**Searching among films with (11-20) faces that contain oxygen for a wanted electron affinity**

Our question: among 12 films with (11-20) faces that contain oxygen, which one has an electron affinity of 4.6 eV, to within 0.1 eV? Each candidate is calculated separately with PBEsol in Quantum ESPRESSO.

Before we start, it helps to look at the band gap of each candidate, which is known from earlier calculations.

| candidate | crystal structure | film | band gap (eV) |
|---|---|---|---|
| YAlO3(11-20) | P3m1 | 8.3 Å | 2.791 |
| KCaCO3F(11-20) | P-6m2 | 12.7 Å | 4.103 |
| MgBeO2(11-20) | P3m1 | 10.5 Å | 3.521 |
| InAgGe2O6(11-20) | R-3 | 7.8 Å | 0.999 |
| MgZn3O4(11-20) | R3m | 8.1 Å | 1.576 |
| Y2O3(11-20) | P-3m1 | 5.5 Å | 2.197 |
| YZnPO(11-20) | R-3m | 3.8 Å | 1.808 |
| KClO3(11-20) | R3m | 8.6 Å | 5.291 |
| KSbO3(11-20) | R-3 | 5.4 Å | 2.515 |
| MgHgO2(11-20) | P3m1 | 5.1 Å | 1.590 |
| Y2ScAlO6(11-20) | – | 8 Å, O at the surface | 3.705 |
| NaSbO3(11-20) | R-3 | 8.0 Å | 1.947 |

When we look at earlier results for films with (11-20) faces that contain oxygen, a larger band gap tends to go with a smaller electron affinity. That gives us a sensible way to choose. The first candidate is YZnPO(11-20), and its electron affinity comes out as 3.0 eV. To bring the value up toward the target, we try InAgGe2O6(11-20), with a smaller band gap of 0.999 eV. The result is 5.4 eV. From a linear estimate through the last two points, the target lay near a band gap of 1.269 eV. The nearest candidate left was MgZn3O4(11-20), with 1.576 eV. Its result was 4.2 eV. The search is now finished, and it has not found the crystal we were after. From the rule behind the search and the values computed so far, the band gap should fall between 0.999 eV and 1.576 eV. Checking the remaining candidates shows that none of them is in this range. The nearest result came from MgZn3O4(11-20), at 4.2 eV.